# Determination of the strain along [100] under uniaxial stress that gives SnSiO4 (P2_1) the required effective hole mass

At which strain along [100] under uniaxial stress does SnSiO4 (P2_1) attain an effective hole mass of 4.464 mₑ, within a tolerance of 0.004 mₑ? Calculations with PBEsol in VASP are used to answer this. The set of admissible settings is restricted to 0, +1.2, +2.4 and +3.6 %.

A first calculation is carried out at 0 %. It gives 4.577 mₑ. At the extreme setting used first, the computed value is too high. The remaining settings lie on a single side, and +2.4 % is taken next. It gives 4.474 mₑ. Moving in the same direction as before, the next run is made at +3.6 %. It gives 4.465 mₑ. This is sufficiently close to 4.464 mₑ, and the search concludes at this point.